### Adjusting the biaxial strain in the (001) plane to reach a target mean nearest-neighbour distance in Sn2SeS (Pmm2)

The task was to determine the biaxial strain in the (001) plane that brings the mean nearest-neighbour distance of Sn2SeS (Pmm2) to 2.8003 Å within 0.0020 Å. I used r2SCAN+SOC in VASP 6.6.1 for this. The calculations can only be carried out at -2, -1, 0, +1 and +2 %, so the answer is limited to these settings.

The calculation at 0 %, the first of the series, gave 2.8089 Å. With the result too high, I relied on the fact that stretching a crystal usually moves its atoms apart. That points towards -1 %, which gave 2.7995 Å. As this is within the tolerance, no further runs were needed. The search took two runs in total. If one interpolates between the runs, a value of exactly 2.8003 Å corresponds to about -0.91 %.